Screening of crystals of space group Fm-3m for a target band gap

Sought: which of 8 crystals of space group Fm-3m has a band gap of 3.0 eV, within 0.1 eV. The band gap is calculated with PW91 in ABINIT, one candidate at a time. Structures were relaxed beforehand with PBE, not with the method used here. Listed below is the mean atomic mass of each candidate, known beforehand.

```
candidate  mean atomic mass (u)
Ba2YNbO6                  55.25
Rb2NiF6                   38.18
Ba2ZrSnO6                 58.06
Cs2NiF6                   48.72
K2NiF6                    27.88
Na2NiF6                   24.30
Ba2ZrPbO6                 66.91
Ba2ZrTiO6                 50.97
```

Previous results for crystals of space group Fm-3m indicate that a higher mean atomic mass mostly comes with a larger band gap. Candidates were chosen with this in mind. A first calculation, for Ba2ZrSnO6, gives 3.6 eV. The value lies above the target. A lower mean atomic mass is therefore sought, and Cs2NiF6, at 48.72 u, gives 1.6 eV. A straight line through the last two results puts the target at a mean atomic mass of about 55.26 u. Of those left, Ba2YNbO6 comes nearest (55.25 u) and gives 3.0 eV. This crystal is the one sought, and the search ends.